The pressure is sought at which the volume per atom of TaCrMo2N4 (P3m1) reaches 9.816 Å³, within 0.010 Å³. This is answered by calculations with MACE-MPA-0 in MACE 0.3.16. Runs are possible only at 0, 3, 6 and 9 GPa.

First, 0 GPa is tried. It gives 9.968 Å³.

The present value is too high. The side to search is set by a known relation: pressure lowers the volume per atom. Accordingly 6 GPa is used. It yields 9.809 Å³.

With this, the tolerance is met after two runs. No further runs are made.

The exact target, 9.816 Å³, is expected at about 5.74 GPa by interpolation between the runs.